### Picking a crystal by ionisation energy among films with (11-20) faces

Which of 12 films with (11-20) faces has an ionisation energy of 6.19 eV, within 0.09 eV? The ionisation energy is calculated with LDA in SIESTA, one candidate at a time. Before these calculations, the structures had been relaxed with another method, PBEsol. From earlier calculations, the band gap is already known for each candidate:

```
candidate        crystal structure             film  band gap (eV)
Ge(11-20)                 P6_3/mmc  8.0 Å, H-capped          1.443
ScZnGaO4(11-20)                R3m            8.2 Å          2.642
B2SbAs(11-20)                  R3m            7.1 Å          0.372
Al2O3(11-20)                   R-3            4.8 Å          3.415
AlInTeC(11-20)                 R3m            3.9 Å          1.341
GaAlAs2(11-20)                 R3m           10.1 Å          0.753
MgCd3Te4(11-20)                R3m            9.2 Å          1.747
Ga4InP5(11-20)                 R3m            3.9 Å          1.778
InAlN2(11-20)                  R3m            5.0 Å          0.535
LiGaS2(11-20)                 P3m1            7.6 Å          1.943
LiNbO3(11-20)                  R3c           10.3 Å          3.003
GeSnTeSe(11-20)                R3m            4.2 Å          0.834
```

The choice is guided by earlier results for films with (11-20) faces, where a higher ionisation energy is mostly found together with a larger band gap. As a first candidate, Al2O3(11-20) gives 7.42 eV. That is too high, so the next candidate should have a smaller band gap: LiGaS2(11-20), with 1.943 eV. It gives 6.13 eV. That is within the tolerance, so this crystal is the answer, found after two runs.